For ScTaS2 (P-3m1), the aim is a mean nearest-neighbour distance of 2.5957 Å within 0.0020 Å. The biaxial strain in the (11-20) plane is varied, and each setting is calculated with SevenNet-l3i5 in SevenNet. The calculations are restricted to the following settings: 0, +1.5, +3 and +4.5 %.

A first calculation at 0 % gives a value of 2.5639 Å. With the value too low, the choice of the next setting follows from the fact that stretching a crystal usually moves its atoms apart. Accordingly, +3 % is tried next, and it yields 2.5867 Å. Based on a linear estimate through the last two runs, the target should lie at about +4.2 %. At +4.5 %, the nearest available setting, the result is 2.5964 Å. The result is close enough to the target of 2.5957 Å, and the search stops after three runs.